Which of 10 crystals of two elements has a density of 7.374 g/cm³, within 0.200 g/cm³? The density is calculated for one candidate at a time with revPBE+D3(BJ) in VASP. Each candidate is listed below together with its known mean atomic mass.

```
candidate    structure  mean atomic mass (u)
ZnS        zinc blende                    49
HgSe       zinc blende                   140
BAs               Pmmm                    43
NiSi2         fluorite                    38
MoSe2         P6_3/mmc                    85
CaB2            P6/mmm                    21
PbF2          fluorite                    82
BN         zinc blende                    12
SnO2            rutile                    50
AlFe         CsCl type                    41
```

Previous calculations on crystals of two elements show that a higher density is mostly found together with a higher mean atomic mass. The next candidate is chosen with this in mind.

Calculation begins with AlFe, which gives 6.070 g/cm³. Since the value falls short of the target, the next candidate has a higher mean atomic mass. This is PbF2 (82 u), which yields 7.569 g/cm³. This is the crystal that was sought, and the search ends here.